# Screening of crystals of space group P3m1 that contain nitrogen for a set mean nearest-neighbour distance

Among 11 crystals of space group P3m1 that contain nitrogen, a crystal with a mean nearest-neighbour distance of 2.17 Å, within 0.01 Å, is sought. Each mean nearest-neighbour distance comes from a PET-OMAD-S calculation in UPET, done one candidate after another. The table lists the mean atomic mass of each candidate, which is already known.

| candidate | mean atomic mass (u) |
|---|---|
| WMo7N8 | 60.47 |
| Al3PN2 | 23.32 |
| Ga5InN6 | 45.62 |
| HfV5CN5 | 42.94 |
| YGaBiN3 | 68.27 |
| Ta2CN | 96.98 |
| YAlGa4N6 | 39.90 |
| ZrHf2MoN4 | 75.02 |
| YAlBN3 | 28.12 |
| Zr2HfCN2 | 66.83 |
| HfMo5CN5 | 61.69 |

The choice is guided by earlier results for crystals of space group P3m1 that contain nitrogen: those with a higher mean atomic mass mostly have a larger mean nearest-neighbour distance. First, Ga5InN6 is calculated, giving 1.96 Å. Since the result is too low, YGaBiN3 is chosen for its higher mean atomic mass (68.27 u). It gives 2.30 Å. From a linear estimate through the last two results, the target lies near a mean atomic mass of 59.61 u. The closest remaining candidate is WMo7N8, at 60.47 u, giving 2.15 Å. Drawing a straight line through the last two results points to a mean atomic mass of about 61.51 u. HfMo5CN5, with 61.69 u, is nearest among those left and gives 2.17 Å. This matches the target of 2.17 Å within the tolerance, and after four runs the crystal sought has been found.